Among 9 crystals that contain arsenic, we search for one with a mean nearest-neighbour distance of 2.54 Å, within 0.01 Å. Candidates are calculated one at a time with PET-MAD-S 1.6+D3(BJ) in UPET 0.3.1. For all candidates, the mean atomic mass is known beforehand:

| candidate | mean atomic mass (u) |
|---|---|
| Cs3Rb2Ca2As3 (Imm2) | 87.5 |
| AlTlAsP (P3m1) | 84.3 |
| AlInSbAs (R3m) | 84.6 |
| GaIn2SbAs2 (Imm2) | 95.2 |
| GaAl3As4 (P-43m) | 56.3 |
| In4SbAs3 (Amm2) | 100.7 |
| AlGa4As5 (R3m) | 68.0 |
| Al2Ga2SbAs3 (Amm2) | 67.5 |
| AlGaSbAs (P3m1) | 73.3 |

Among crystals that contain arsenic, a higher mean atomic mass has mostly gone with a larger mean nearest-neighbour distance in earlier results. The search uses this as a guide. The first candidate is AlTlAsP, with a mean nearest-neighbour distance of 2.49 Å. The value is below the target. A candidate with a higher mean atomic mass, Cs3Rb2Ca2As3 at 87.5 u, gives 3.41 Å. A linear estimate from the last two results gives a mean atomic mass of about 84.5 u. The closest remaining candidate, AlInSbAs at 84.6 u, yields 2.54 Å. This crystal satisfies the target within tolerance and is the one sought.